Target: a lattice parameter a of 6.3467 Å for CaCN2 (R-3m), within 0.0200 Å. Setting to vary: share of Ca replaced by Cd. Each value is calculated with MACE-MPA-0 in MACE. The setting is limited to a fixed set. It can take 0, 33.3, 66.7 and 100 %, and nothing in between.

We start at 33.3 %. The result is 6.3912 Å. This is too high. One run does not show which way to go. So a second run is made at 66.7 %. It gives 6.3083 Å. We stop here with no setting found. The results for 33.3 % and 66.7 % lie on either side of 6.3467 Å, and no setting lies between them. Both miss the tolerance. The closest result is 6.3083 Å, from 66.7 %. The target would be reached at about 51 % on a straight line.